Among 12 crystals that contain gallium, a crystal with a mean nearest-neighbour distance of 2.4545 Å, within 0.0100 Å, is sought. Each mean nearest-neighbour distance comes from an LDA calculation in GPAW 26.7.0, done one candidate after another. Each candidate's mean atomic mass is known beforehand and shown in the table below.

```
candidate           mean atomic mass (u)
Al3GaAs2P2 (Pm)                     45.3
YScGa10Ni2 (Pmmm)                   67.7
CrGaCo2 (Heusler)                   59.9
Mg2GaAgS4 (I-42m)                   44.3
Al2GaInP4 (P-42m)                   45.3
GaInAs2 (P-4m2)                     83.6
GaInBiAs (P3m1)                    117.1
AlGa5Sb4As2 (C222)                  84.4
La2GaInAg4 (R-3m)                  111.7
AlGaIn2Sb4 (P-42m)                 101.7
AlGa2InSb4 (Cm)                     96.0
GaCuSe2 (R3m)                       72.8
```

The choice is guided by earlier results for crystals that contain gallium: those with a higher mean atomic mass mostly have a larger mean nearest-neighbour distance.

First, Al3GaAs2P2 is calculated, giving 2.3749 Å.

CrGaCo2 follows, as its mean atomic mass of 59.9 u is higher and the last result was too low. The result is 2.4251 Å.

Drawing a straight line through the last two results points to a mean atomic mass of about 68.5 u. YScGa10Ni2, with 67.7 u, is nearest among those left and gives 2.5319 Å.

Across three runs, the search did not find the wanted crystal. Going by the results and the guiding rule, its mean atomic mass ought to be between 59.9 u and 67.7 u. None of the untried candidates is in that range. The closest result came from CrGaCo2, at 2.4251 Å.